Using PET-OMat-S in UPET, we look for the biaxial strain in the (0001) plane at which ZnS (wurtzite) has a basal-plane lattice thermal conductivity at 300 K of 28.1 W/(m K), give or take 0.5 W/(m K). The workflow supports runs at -0.8, 0, +0.8 and +1.6 % and at no other settings.

At 0 %, the first run gives 31.7 W/(m K). The value is too high. With a single run we cannot yet tell the direction, so the next run is at +1.6 %, which gives 24.4 W/(m K). The linear estimate from the last two runs is about +0.79 %. The nearest setting we can use is +0.8 %, and it gives 28.3 W/(m K). This is close enough to the target of 28.1 W/(m K), and the search ends after three runs.